Here the goal is a volume per atom of 10.9 Å³, to within 0.8 Å³, and the candidates are 11 crystals of space group P-3m1. Using PBEsol in VASP 6.6.1, we calculate them one at a time. Each candidate's mean atomic mass is known in advance, as the table shows:

| candidate | mean atomic mass (u) |
|---|---|
| Al3Ni2 | 39.7 |
| Au2PtSb2 | 166.5 |
| Ni | 58.7 |
| Sr2H3I | 50.9 |
| Sr2PbSe3 | 103.2 |
| KBr | 59.5 |
| LiHfSe2 | 85.8 |
| Sr2Sb3P | 95.2 |
| AuPdSn2 | 135.2 |
| MgAl2C2 | 20.5 |
| Lu2MgH6 | 42.3 |

Among crystals of space group P-3m1, a higher mean atomic mass has mostly gone together with a larger volume per atom in earlier results. That helps decide which candidate to try. The first candidate is Lu2MgH6, with a volume per atom of 9.3 Å³. The value lies below the target. A crystal with a higher mean atomic mass should help, so Ni (58.7 u) is next, giving 10.4 Å³. So this is the crystal we set out to find, and it took two runs to get there.